## What pressure gives HfSi3O8 (Fmm2) the lattice parameter b we want?

We want the pressure at which HfSi3O8 (Fmm2) has a lattice parameter b of 12.94 Å, to within 0.01 Å, and we find it with PET-OMat-S calculations in UPET. Only 0, 1.5, 3 and 6 GPa are available as settings for the runs.

We start at 0 GPa and get 13.01 Å. With the current value too high, we can use a simple physical fact. Pressure usually shortens the lattice parameters. Following this, the search moves to 1.5 GPa and obtains 12.94 Å. With this result inside the tolerance, the search is complete after two runs.